The task is to find the biaxial strain in the (0001) plane at which Ga2TeSe (R3m) has a volume per atom of 26.678 Å³, to within 0.030 Å³. Calculations with PBE+D3(BJ), run in GPAW, are used for this. For this question, the available settings are -1.5, -1, -0.5 and 0 % only.

The search starts at −0.5 %. The result there is 27.036 Å³. So far the value is too high. It is known that stretching a crystal usually gives it more volume. The search therefore moves to −1 %, with the result 26.860 Å³. A straight line through the last two runs reaches the target at about −1.52 %. The nearest available setting is −1.5 %, which gives 26.680 Å³. This agrees with the target of 26.678 Å³ to within the tolerance, which ends the search after three runs.